The search covers 10 crystals that contain aluminium, with a target longitudinal speed of sound of 3.3 km/s and a tolerance of 0.2 km/s. The longitudinal speed of sound of one candidate at a time is calculated with SevenNet-0 in SevenNet 0.13.0. For each candidate, the mean nearest-neighbour distance from previous calculations is given in the table below.

| candidate | structure | mean nearest-neighbour distance (Å) |
|---|---|---|
| AlGa3Bi2As2 | Cm | 2.55 |
| TiAl3 | Cu3Au type | 2.81 |
| AlGaSbP | Pm | 2.47 |
| Al3InSn2O8 | Cm | 1.92 |
| Sc7AlN8 | C2/m | 2.20 |
| Sc8AlGaN10 | P-1 | 2.18 |
| Al4GaB3Sb8 | Cm | 2.43 |
| ScAl3O6 | R32 | 1.92 |
| AlGaCdSe4 | I-4 | 2.47 |
| CaZrAl2O6 | P4/mmm | 1.99 |

In earlier results for crystals that contain aluminium, the longitudinal speed of sound is mostly lower when the mean nearest-neighbour distance is larger. This relation is used to select the next candidate.

First, ScAl3O6 is calculated. Its longitudinal speed of sound is 9.6 km/s. Since the value exceeds the target, a crystal with a larger mean nearest-neighbour distance is chosen next. This is AlGa3Bi2As2, at 2.55 Å, which gives 3.3 km/s. The search ends here, since this crystal meets the target within the tolerance.